The task is to find which of 9 tin-doped crystals that contain germanium has a gap between filled and empty levels of 0.49 eV, within 0.05 eV. The gap between filled and empty levels is calculated for one candidate at a time with r2SCAN in GPAW 26.7.0.

Values of distance to the site's neighbours for each candidate, from earlier calculations, are listed below.

\begin{tabular}{lrrr}
\hline
candidate & crystal structure & defect & mean distance to neighbours (Å) \\
\hline
Si7Ge & P-43m & Sn-doped, cell of 32 atoms & 2.537 \\
AlGeP & P3m1 & Sn-doped, cell of 24 atoms & 2.564 \\
Mg2Ge & antifluorite & Sn-doped, cell of 24 atoms & 2.843 \\
SiGe2 & I-4m2 & Sn-doped, cell of 30 atoms & 2.584 \\
SiGe9 & I-4 & Sn-doped, cell of 40 atoms & 2.589 \\
Si6GeC5 & P31m & Sn-doped, cell of 36 atoms & 2.183 \\
SiGe & R-3m & Sn-doped, cell of 32 atoms & 2.548 \\
SiGeO4 & P-42\_1m & Sn-doped, cell of 24 atoms & 1.993 \\
Si4Ge & R3m & Sn-doped, cell of 30 atoms & 2.535 \\
\hline
\end{tabular}

In earlier results for tin-doped crystals that contain germanium, distance to the site's neighbours and gap between filled and empty levels mostly change in opposite directions. Candidates are chosen accordingly.

The first candidate is Sn-doped SiGe2. Its gap between filled and empty levels comes out as 0.71 eV. Above target. Next is Sn-doped SiGe9, with a larger distance to the site's neighbours (2.589 Å). Result: 0.48 eV. This meets the target of 0.49 eV, so the search ends with this crystal after two runs.